Among 15 crystals that contain hafnium, one with a volume per atom of 15.9 Å³, within 0.4 Å³, is sought. Calculations use SevenNet-0 in SevenNet 0.13.0, one candidate per run.

Known mean atomic mass for all candidates is listed below.

| candidate | mean atomic mass (u) |
|---|---|
| Hf3Ta9In10 (C2/m) | 151 |
| HfPd (CsCl type) | 142 |
| NaHf2BiO6 (P4mm) | 68 |
| Zr2HfN3 (P-3m1) | 67 |
| HfZn2SiO6 (R3) | 43 |
| Hf2TiGeO8 (P2) | 50 |
| NaEuHfWO6 (F-43m) | 63 |
| ZrHf3O8 (I-42m) | 63 |
| Sr2ZrHfS6 (P-3m1) | 64 |
| HfO2 (P2_1/c) | 70 |
| Li8HfO6 (R-3) | 22 |
| HfNbPb2O6 (P4/mmm) | 78 |
| Hf3Nb3Al2C4 (P3m1) | 76 |
| Hf2Cu3 (P4/nmm) | 110 |
| Hf4Ni4SiPb3 (P-43m) | 133 |

Earlier results for crystals that contain hafnium show that those with a higher mean atomic mass mostly have a larger volume per atom. This guides the choice of the next candidate.

First run: Li8HfO6, giving 9.1 Å³. HfNbPb2O6 follows, chosen for its higher mean atomic mass of 78 u. Result: 14.2 Å³. Linear estimate: mean atomic mass near 97 u. The nearest remaining candidate, Hf2Cu3 at 110 u, gives 16.0 Å³. This is close enough to 15.9 Å³. The crystal sought has been found after three runs.